### Change in volume per atom across cadmium-doped crystals that contain nitrogen: locating a wanted value

We look for a crystal among 10 cadmium-doped crystals that contain nitrogen with a change in volume per atom of 0.698 %, to within 0.090 %. Each candidate is calculated separately, using PET-OMAD-S in UPET. The following table gives the distance to the site's neighbours for each candidate, as obtained in earlier calculations.

| candidate | crystal structure | defect | mean distance to neighbours (Å) |
|---|---|---|---|
| Ti2InN | P6_3/mmc | Cd-doped, cell of 32 atoms | 3.00 |
| Ga2InN3 | P3m1 | Cd-doped, cell of 36 atoms | 2.18 |
| LiZnN | half-Heusler | Cd-doped, cell of 48 atoms | 2.27 |
| Al2InN3 | P3m1 | Cd-doped, cell of 36 atoms | 2.24 |
| Ga6P5N | Cm | Cd-doped, cell of 36 atoms | 2.30 |
| AlGa2PN2 | P3m1 | Cd-doped, cell of 36 atoms | 2.29 |
| GaIn3N4 | P-43m | Cd-doped, cell of 32 atoms | 2.24 |
| In5BN6 | P31m | Cd-doped, cell of 36 atoms | 2.31 |
| ZrTiInN | P-6m2 | Cd-doped, cell of 32 atoms | 3.06 |
| ScZr2InN4 | R3m | Cd-doped, cell of 32 atoms | 2.38 |

Earlier results for cadmium-doped crystals that contain nitrogen show that those with a larger distance to the site's neighbours mostly have a smaller change in volume per atom. This guides which candidate to try next.

First up is Cd-doped In5BN6, with a result of 0.210 %.

That is too low, so the next candidate has a smaller distance to the site's neighbours: Cd-doped Al2InN3, with 2.24 Å. It gives 1.948 %.

Fitting a straight line to the last two results places the target at a distance to the site's neighbours of about 2.29 Å. Cd-doped AlGa2PN2, at 2.29 Å, is the closest of those left, and its result is 1.925 %.

The result is above the target. We move to a crystal with a larger distance to the site's neighbours, Cd-doped Ga6P5N at 2.30 Å, and obtain 1.095 %.

At this point the search has run out of useful candidates. Based on what we have computed and on the rule we followed, the wanted crystal should have its distance to the site's neighbours somewhere between 2.30 Å and 2.31 Å. None of the remaining candidates does. The closest we came was Cd-doped Ga6P5N, with 1.095 %.